### Searching crystals of space group P-4m2 for a set band gap

Among 8 crystals of space group P-4m2, the aim was a band gap of 3.47 eV to within 0.20 eV. Each candidate was calculated in turn with HSEsol in VASP 6.6.1. Structural relaxation had been done separately, with r2SCAN.

The known mean atomic mass of all candidates is given below.

```json
[
  {"candidate": "YTaO4", "mean atomic mass (u)": 56},
  {"candidate": "ScTaO4", "mean atomic mass (u)": 48},
  {"candidate": "LuTaO4", "mean atomic mass (u)": 70},
  {"candidate": "InBSb2", "mean atomic mass (u)": 92},
  {"candidate": "SiGe2Pb", "mean atomic mass (u)": 95},
  {"candidate": "Ge3Pb", "mean atomic mass (u)": 106},
  {"candidate": "AlInP2", "mean atomic mass (u)": 51},
  {"candidate": "Na2ZnHgAs2", "mean atomic mass (u)": 77}
]
```

Among crystals of space group P-4m2, earlier results had shown that the band gap was mostly smaller where the mean atomic mass was higher. We used this to pick candidates.

1. First, YTaO4 was calculated and gave 3.85 eV.
2. To bring the value down, we picked Na2ZnHgAs2, with a higher mean atomic mass of 77 u, and obtained 0.21 eV.
3. To bring the value up, we picked LuTaO4, with a lower mean atomic mass of 70 u, and obtained 3.72 eV.

The search closed after three runs without a result. Judged by the values obtained and the rule guiding the search, the mean atomic mass sought lay between 70 u and 77 u. None of the candidates not yet computed fell within those limits. The closest value was 3.72 eV, for LuTaO4.